Finding the pressure that gives Re (hcp) the wanted Grüneisen parameter

For Re (hcp), I'm looking for the pressure that gives a Grüneisen parameter of 2.269 ± 0.005, using PBEsol in VASP 6.6.1. The settings we could run are 0, 2, 4 and 8 GPa. Nothing in between was computed.

First run at 2 GPa: 2.348. Above target. To see which way to go, the next run is at 8 GPa, with 2.269. That is within the tolerance, so the search stops here.